At what strain along [001] under uniaxial stress does the minimum direct gap of GeS (Pnma) reach 1.264 eV, within 0.004 eV? Calculations with r2SCAN+rVV10 in the unnamed plane-wave code answer this question. Runs are possible at -1.6, -0.8, 0, +0.8 and +1.6 % and at no other setting.

A first calculation at 0 % gives 1.286 eV. With the value above the target, a probe at -1.6 % follows. It returns 1.246 eV. A straight line through the last two runs reaches the target at about -0.88 %. The nearest available setting is -0.8 %, and it gives 1.266 eV. This lies within the tolerance. The search ends here.